## Screening point defects in crystals that contain tin for one particular maximum gap near the Fermi level

Which of 9 point defects in crystals that contain tin has a maximum gap near the Fermi level of 1.57 eV, within 0.08 eV? The maximum gap near the Fermi level is calculated with PBEsol in VASP, one candidate at a time. For each candidate, the change in volume per atom comes from earlier calculations. They are listed below.

```
candidate,crystal structure,defect,change in volume (%)
CsRbSnI6,F-43m,"Al-doped, cell of 36 atoms",-1.5
Mg4ZrSnO8,P2/m,12.5% Bi,6.4
SnO2,P4_2/mnm,"Ga-doped, cell of 24 atoms",-1.5
TiNiSn,half-Heusler,"Nb-doped, cell of 24 atoms",0.4
RbSn2P3O12,R-3,"Bi-doped, cell of 36 atoms",2.5
Zn2Sn3O8,P6_3mc,"Al-doped, cell of 26 atoms",0.6
Ba3Hf2SnO9,P4/mmm,"Y-doped, cell of 30 atoms",0.7
Si7SnC8,Cm,"B-doped, cell of 32 atoms",1.3
K4SnTe4,P-43m,6.25% As,-0.7
```

In earlier results for point defects in crystals that contain tin, those with a larger change in volume per atom mostly had a larger maximum gap near the Fermi level. This rule shapes which candidate comes next.

1. The first candidate is Al-doped CsRbSnI6. Its maximum gap near the Fermi level comes out at 1.36 eV.
2. This is below the target. A candidate with a larger change in volume per atom should help, and K4SnTe4 with 6.25% As has one, at -0.7 %. Its result is 0.38 eV.
3. With K4SnTe4 with 6.25% As, the value went the wrong way. The change in volume per atom clearly does not tell the whole story. We continue. With the result too low, I turned to Bi-doped RbSn2P3O12, which has a larger change in volume per atom (2.5 %), and obtained 2.48 eV.
4. A straight line through the last two results puts the target at a change in volume per atom of about 1.1 %. Of the candidates left, B-doped Si7SnC8 comes nearest, at 1.3 %. It gives 1.56 eV.

This crystal is the one the search was looking for.